# A search over share of Ca replaced by Sr for a target density of Ca3BiN (Pm-3m)

This section searches for the share of Ca replaced by Sr that brings the density of Ca3BiN (Pm-3m) to 5.71 g/cm³, within 0.04 g/cm³. All runs use PET-OMAD-S in UPET 0.3.1. We can only run the calculations at 0, 33.3, 66.7, 83.3 and 100 %.

The first run, at 66.7 %, gives 5.59 g/cm³. The value lies below the target. Since a single run does not tell us the direction, we try 100 % next and obtain 5.84 g/cm³.

The last two runs suggest, by a straight line, that the target lies at about 83 %. We therefore run at 83.3 %, the closest available choice, and get 5.72 g/cm³. The search stops here, with three runs in total, because this value matches 5.71 g/cm³ closely enough.